Screening crystals of space group Pmm2 by density

From 10 crystals of space group Pmm2, find one with a density of 3.1 g/cm³, to within 0.3 g/cm³. Candidates are calculated singly with PET-OMAD-S in UPET 0.3.1. The mean atomic mass of each candidate is already known:

```
candidate   mean atomic mass (u)
Al8SbAs6P                  51.13
TaVN2                      64.98
TaNb2MoAs4                 95.30
Ba2TiPbO6                  62.57
Al6Sb3AsP2                 55.34
Si7Sn                      39.41
VWN2                       65.70
Hf3NbO8                    63.03
Cd8Te6SeS                 110.99
Al3InAs2P2                 50.94
```

Earlier results for crystals of space group Pmm2 show that those with a higher mean atomic mass mostly have a higher density. This guides the choice of the next candidate.

Starting with Al6Sb3AsP2, the result is 3.7 g/cm³.

That is too high, so a crystal with a lower mean atomic mass comes next: Al8SbAs6P, with a mean atomic mass of 51.13 u. It gives 3.6 g/cm³.

Too high. Next is Al3InAs2P2, chosen for its lower mean atomic mass of 50.94 u, and it gives 3.7 g/cm³.

With Al3InAs2P2, the result moved away from the target, which the rule of thumb did not predict. Mean atomic mass is not everything, and the search continues. To bring the value down, Si7Sn is taken next, since its mean atomic mass is lower (39.41 u). The result is 3.0 g/cm³.

Here the crystal meets the target of 3.1 g/cm³, and no further candidates need checking.